The task: find the biaxial strain in the (001) plane at which CoNiSiGe (Pm) has a volume per atom of 12.478 Å³, within 0.010 Å³. We use MACE-MPA-0 in MACE for each run. Pick from -1, -0.5, 0, +0.5 and +1 %. Those are the only settings we can run.

Our first setting is 0 %. It gives 12.587 Å³. The last value was too high. Since stretching a crystal usually gives it more volume, the right move is toward −0.5 %. The result there is 12.530 Å³. A straight line through the last two runs reaches the target at about −0.96 %. The nearest available setting is −1 %. It gives 12.475 Å³. The search ends here, after three runs, since this result meets the target within the tolerance.